LaLuAl2O6 (I-42m): lattice parameter c against pressure

Which pressure gives LaLuAl2O6 (I-42m) a lattice parameter c of 7.525 Å, to within 0.003 Å? Calculations with PBE in the unnamed plane-wave code are used to find out. Consider only 0, 1.5, 3 and 6 GPa, since runs at any other setting are not possible here.

The run at 0 GPa returns 7.578 Å. The value so far is too high. Since pressure usually shortens the lattice parameters, the next setting is 3 GPa. It gives 7.552 Å. A straight line through the last two runs reaches the target at about 6.1 GPa. The nearest available setting is 6 GPa, which gives 7.526 Å. This meets the target of 7.525 Å within the tolerance. The search ends after three runs.